### Matching a required minimum direct gap within a set of crystals with the antifluorite structure

A minimum direct gap of 2.1 eV, with a tolerance of 0.1 eV, is to be found among 10 crystals with the antifluorite structure. Each candidate is calculated separately with PBE in CP2K. The following table lists the previously calculated volume per atom of each candidate.

```
candidate  volume per atom (Å³)
Rb2Te                    53.374
K2S                      34.732
Li2O                      8.319
Rb2S                     40.321
Ca2Si                    30.679
Li2Te                    23.083
Ca2Pb                    38.087
Sr2Si                    37.221
Li2S                     15.431
K2O                      22.677
```

Since earlier results for crystals with the antifluorite structure show that a smaller minimum direct gap is mostly found together with a larger volume per atom, the candidates were chosen accordingly.

For Li2S, taken as the first candidate, 4.2 eV is obtained. To bring the result down, K2S was tried, having a larger volume per atom of 34.732 Å³. It gives 2.6 eV. A linear estimate from the last two results places the target near a volume per atom of 40.764 Å³. The closest remaining candidate is Rb2S, at 40.321 Å³, which gives 2.3 eV. Too high a value is obtained, so the search moves to a larger volume per atom. Rb2Te, at 53.374 Å³, gives 2.1 eV. With the target of 2.1 eV matched within tolerance, the search ends at this crystal after four runs.